I searched for the pressure at which the density of KHF2 (I4/mcm) comes to 2.682 g/cm³, with a tolerance of 0.040 g/cm³, running PET-OMAD-S in UPET 0.3.1. Keep in mind that I can only compute at 0, 4, 8 and 16 GPa.

I started at 0 GPa and got 2.426 g/cm³. The result so far is too low, and pressure raises the density. That points to 8 GPa, and the run there gave 2.903 g/cm³. From a linear estimate on the last two runs, the target should be at about 4.3 GPa. I went with 4 GPa, the nearest option, and it gives 2.705 g/cm³. This is close enough to 2.682 g/cm³, so no further runs were needed.